The density of Sr2TiSnO6 (I4/m) depends on the biaxial strain in the (100) plane. Runs with PBEsol in VASP are used to find where it comes to 6.148 g/cm³, within 0.020 g/cm³. Runs can only be done at -4.5, -3, -1.5 and 0 %. Nothing in between is available.

We start at -3 % and obtain 6.030 g/cm³. We know that stretching a crystal usually lowers its density. With the value so far too low, the next setting to try is -4.5 %. It gives 6.146 g/cm³. This lies within the tolerance, and the search ends.